Finding the biaxial strain in the (001) plane at which HfSiO4 (I-4m2) reaches a target density

The density of HfSiO4 (I-4m2) should come to 6.752 g/cm³, within 0.010 g/cm³. Calculations in VASP 6.6.1 with LDA show at which biaxial strain in the (001) plane this happens. Runs are possible only at -1.5, -0.75, 0, +0.75 and +1.5 %.

Starting at 0 %, the calculation returns 6.805 g/cm³. The value so far is too high. Since stretching a crystal usually lowers its density, the next run uses +0.75 %. It gives 6.753 g/cm³. The result is close enough to the target of 6.752 g/cm³. The search stops here.